Screening crystals that contain cadmium by their effective hole mass

We wish to identify which of 10 crystals that contain cadmium comes within 0.070 mₑ of an effective hole mass of 0.755 mₑ. Each candidate is calculated separately in VASP 6.6.1 with PBEsol. The table below lists the minimum direct gap of each candidate, as known from earlier calculations.

```
candidate   structure  minimum direct gap (eV)
Sc2CdSe4       spinel                     0.33
NaCdBO3          C2/c                     2.02
MgCd5Se4S2       P3m1                     0.76
Cd3Se2S            Cm                     0.62
Mg3CdSeS3        Amm2                     1.91
HfTiCd2O6          R3                     2.44
Be2Cd3Te5         R3m                     1.05
Cs2CdPbBr6     P4/mmm                     1.85
Cd2SiH2O5        Imm2                     2.36
CaCdF4         P4/mmm                     4.28
```

To choose among the candidates, we can draw on earlier results for crystals that contain cadmium. In these, crystals with a larger minimum direct gap mostly have a larger effective hole mass. To begin with, we calculate Cs2CdPbBr6 and find an effective hole mass of 0.193 mₑ. We are below the target, so we look for a larger minimum direct gap. The choice falls on Cd2SiH2O5, with 2.36 eV, which gives 2.479 mₑ. Assuming a straight line through the two most recent points, the target should correspond to a minimum direct gap of about 1.98 eV. We therefore calculate NaCdBO3, whose minimum direct gap of 2.02 eV is closest, and obtain 1.528 mₑ. The last two results define a straight line, which reaches the target at a minimum direct gap of approximately 1.74 eV. The remaining candidate nearest to this is Mg3CdSeS3, with 1.91 eV, and it gives 0.471 mₑ. After four runs, the search can be brought to a close. The results so far, read together with the guiding rule, place the minimum direct gap of the wanted crystal between 1.91 eV and 2.02 eV. None of the candidates not yet tried lies in this interval. The nearest value obtained was that of Mg3CdSeS3, at 0.471 mₑ.